# Finding the thickness of a hydrogen-capped film with (110) faces that gives SiC (zinc blende) a target minimum direct gap

I look for the thickness of a hydrogen-capped film with (110) faces at which the minimum direct gap of SiC (zinc blende) comes to 2.47 eV, within 0.04 eV, using PBE in GPAW 26.7.0. The crystal structures had been relaxed with PBEsol before these calculations. My calculations cover 4.6, 6.2, 7.7 and 9.2 Å and nothing else.

Starting at 9.2 Å, I get 2.01 eV. The first run uses the setting at one end of the range and gives a value that is too low. Only settings on one side remain, so 6.2 Å comes next. It gives 2.44 eV. This is within the tolerance, so I stopped after two runs.